# Pressure needed for a given lattice parameter a in BaSrZr2O6 (Imm2)

Goal: find the pressure at which the lattice parameter a of BaSrZr2O6 (Imm2) reaches 5.80 Å, within 0.01 Å. Calculations with r2SCAN in VASP 6.6.1. The grid of settings is fixed at 0, 4, 8 and 16 GPa, so every run has to use one of these.

Run 1: 16 GPa, result 5.71 Å. Current result: too low. Because pressure usually shortens the lattice parameters, 4 GPa is the setting to try next. The run gives 5.84 Å. A straight line through the last two runs reaches the target near 7.7 GPa. Nearest available setting 8 GPa gives 5.80 Å. Close enough to the target of 5.80 Å. Search finished.